This section follows a search through 9 crystals that contain indium for a density of 7.16 g/cm³, with a tolerance of 0.20 g/cm³, where each candidate was calculated in turn with PBEsol in VASP.

Each candidate's mean atomic mass, available before the search, appears in the table below.

\begin{tabular}{lrr}
\hline
candidate & structure & mean atomic mass (u) \\
\hline
AlIn2N3 & Immm & 49.77 \\
GaIn4As5 & I-4 & 90.36 \\
In3AsP2 & Pm & 80.22 \\
Al2Ga5InP8 & Cm & 47.82 \\
Sr2Zn4InTl & R-3m & 94.50 \\
Ga2InN3 & I4/mmm & 49.38 \\
ScInPt2 & Heusler & 137.48 \\
AlGa2InSbP3 & Pm & 61.99 \\
In4Ag3Sn & Pm & 112.70 \\
\hline
\end{tabular}

Earlier results for crystals that contain indium show that those with a higher mean atomic mass mostly have a higher density, and this guided the choice of candidates.

1. The search begins with AlGa2InSbP3, which gives a density of 4.40 g/cm³.
2. As the result falls short of the target, GaIn4As5, with a higher mean atomic mass of 90.36 u, is calculated next and gives 5.55 g/cm³.
3. The two most recent results, joined by a straight line, point to a mean atomic mass near 130.08 u, and ScInPt2, with 137.48 u the closest of those left, gives 13.25 g/cm³.
4. A straight line through the last two results puts the target at a mean atomic mass of about 100.21 u. Of the candidates left, Sr2Zn4InTl comes nearest, at 94.50 u, and it gives 7.08 g/cm³.

This is the crystal the search was looking for, so no further candidates were examined.